Searching crystals of space group Pmn2_1 for a target minimum direct gap

The question is which of 11 crystals of space group Pmn2_1 has a minimum direct gap of 0.91 eV, within 0.10 eV. The minimum direct gap is calculated with PBE in the unnamed plane-wave code, one candidate at a time. The table below lists the formation energy of every candidate, taken from earlier calculations.

```
candidate   formation energy (eV/atom)
GaAlAs2                        −0.4182
AlCuS2                         −0.7311
InHO2                          −1.3693
GaAlP2                         −0.5333
CdSO4                          −1.3377
MgAu2SiS4                      −0.5467
ZrHfO4                         −3.4058
Li2MgSiS4                      −1.1871
CdSiO3                         −1.8630
MgCu2SiS4                      −0.7181
HfTiNi2Sn2                     −0.5720
```

The choice is guided by earlier results for crystals of space group Pmn2_1: in these, a higher formation energy mostly comes with a smaller minimum direct gap. For Li2MgSiS4, the first candidate, the result is 3.35 eV. The next candidate, GaAlAs2, has a higher formation energy of −0.4182 eV/atom, chosen because the last result was too high. Its result is 0.94 eV. This is the crystal sought, and the search ends.